## Determination of the strain along [100] under uniaxial stress at which SiGeO4 (P2_1) attains a specified uniaxial stress

The aim is to find the strain along [100] under uniaxial stress at which SiGeO4 (P2_1) has a uniaxial stress of 1.058 GPa, to within 0.200 GPa. Calculations were performed with SevenNet-l3i5 using SevenNet. The search is restricted to the computed settings, namely -3, -1.5, +1.5 and +3 %.

The first run, at -1.5 %, gives -0.792 GPa. As more stretching needs more tensile stress, and the value obtained so far was too low, the search continued with +1.5 %. The result was 0.783 GPa. The direction was correct, but the target was not yet reached. At +3 %, the result is 1.539 GPa. The closest result, 0.783 GPa, was obtained with +1.5 %, but it is not within the tolerance. Neither is the result of the neighbouring setting. The two settings, +1.5 % and +3 %, give values on either side of 1.058 GPa, and a linear estimate places the target at approximately +2.0 %.